## Selecting among crystals of space group Pna2_1 by maximum zone-centre phonon frequency without LO shift

The task is to find which of 9 crystals of space group Pna2_1 has a maximum zone-centre phonon frequency without LO shift of 878 cm⁻¹, within 20 cm⁻¹. The maximum zone-centre phonon frequency without LO shift is calculated for one candidate at a time with PBEsol in the unnamed code. Already known for every candidate is the mean atomic mass, listed here:

```
candidate	mean atomic mass (u)
ZnHgSe2	106
NbSbO4	46
NaInS2	50
CdP2	58
MgSiN2	20
SiO2	20
LiInS2	46
ScAlN2	25
GaCuO2	41
```

In crystals of space group Pna2_1, the maximum zone-centre phonon frequency without LO shift is mostly lower when the mean atomic mass is higher, as earlier results show. The search uses this trend to pick candidates.

1. Calculation of SiO2 comes first and gives 1175 cm⁻¹.
2. To lower the result, the search moves to a higher mean atomic mass, choosing NbSbO4 (46 u). Its result is 881 cm⁻¹.

The value meets the target 878 cm⁻¹ within the tolerance, so this crystal is the result of the search.